We want the biaxial strain in the (100) plane at which MnFePt6 (P4/mmm) has a volume per atom of 15.127 Å³, to within 0.020 Å³. The runs use PET-OMat-S in UPET. The available settings are -1.6, -0.8, 0, +0.8 and +1.6 %. There are no runs at any other setting.

We start at 0 %. That gives 15.020 Å³.
Current value: too low. The physics says that stretching a crystal usually gives it more volume, so the next setting is +1.6 %, and it yields 15.202 Å³.
On a straight line through the last two results, the target sits at about +0.94 %. At +0.8 %, the nearest setting, we get 15.113 Å³.
That is within the tolerance, so the search stops here.

All runs so far, in the sequence in which they were made, are collected below.

```
strain (%)  volume per atom (Å³)
0                         15.020
1.6                       15.202
0.8                       15.113
```